The question here is which share of N replaced by C brings the density of TiNbN2 (P4/mmm) to 6.91 g/cm³, within 0.03 g/cm³. I ran PBEsol in VASP to find it. The available runs cover 0, 25, 50, 75 and 100 % and nothing in between.

I start at 100 % and get 6.52 g/cm³.

My first run used a setting at one end of the available range, and the value came out too low. That left only the settings on one side. I ran 50 % next, and it gave 6.76 g/cm³.

By a linear estimate from the last two runs, the target lies near 19 %. I run the closest available setting, 25 %, and get 6.90 g/cm³.

This result meets the target within the tolerance, and three runs were enough.